At which pressure does the lattice parameter c of FeCu2Sn (Amm2) come to 9.5523 Å, within 0.0080 Å? Calculations with SevenNet-0 in SevenNet 0.13.0 answer this. The accessible settings are limited to 0, 2, 4 and 6 GPa.

The first run, at 0 GPa, gives 9.6109 Å. Value so far: too high. Known behaviour: pressure usually shortens the lattice parameters. Next setting: 4 GPa, result 9.4939 Å.

Drawing a straight line through the last two points puts the target near 2.0 GPa. The run at 2 GPa, the closest available setting, gives 9.5476 Å. The result meets the target of 9.5523 Å within tolerance. The search ends after three runs.